Adjustment of pressure to set the lattice parameter a of SiO2 (P3_121)

Question: at which pressure does the lattice parameter a of SiO2 (P3_121) reach 4.820 Å, within 0.030 Å? The answer is obtained from PBE calculations in VASP 6.6.1. Calculations are available only at 0, 5, 10 and 20 GPa.

An initial calculation at 0 GPa gives 5.029 Å. It is known that pressure usually shortens the lattice parameters. As the value so far is too high, the search continued with 10 GPa. The result was 4.671 Å. A straight line through the last two results puts the target near 5.8 GPa. At 5 GPa, the nearest setting available, the value is 4.813 Å. This is within the tolerance of the target, and the search ends.